Finding a chosen maximum atomic spin moment among crystals that contain nickel

This entry searches 13 crystals that contain nickel for one with a maximum atomic spin moment of 0.8 μB, within 0.1 μB. Each candidate is calculated in turn with PBE in SIESTA 5.4.2. Each crystal structure had first been relaxed with PBEsol, and these calculations build on that. The table below lists the density of states near the Fermi level of each candidate, taken from earlier calculations.

| candidate | DOS within 0.2 eV of the Fermi level (states/eV per atom) |
|---|---|
| ZnFeNi2 (Pmmm) | 0.626 |
| Fe3CoNi2 (P3m1) | 0.813 |
| Co3NiSiPb (P3m1) | 1.136 |
| Co2Ni3Pd2Pt (Pmm2) | 1.418 |
| Fe4Co3Ni (Pmm2) | 0.970 |
| Co2Ni5Pt (P4/mmm) | 1.426 |
| FeNi3 (I4/mmm) | 0.966 |
| Co2Ni2Pt (R-3m) | 1.203 |
| VNiSi (half-Heusler) | 1.294 |
| FeNi3Ir3Ge (P4mm) | 0.996 |
| CoNi2Pd2 (I4mm) | 1.337 |
| FeNiPt2 (P-6m2) | 1.058 |
| Ni2Pd (P6_3/mmc) | 1.954 |

Earlier results for crystals that contain nickel show that those with a higher density of states near the Fermi level mostly have a smaller maximum atomic spin moment, which helps guide the choice.

1. The search starts with Fe4Co3Ni, which gives 2.6 μB.
2. That is above the target. Next comes Ni2Pd, with a higher density of states near the Fermi level of 1.954 states/eV per atom, and it gives 0.8 μB.

That matches 0.8 μB within the tolerance, so this crystal is the one sought, found after two runs.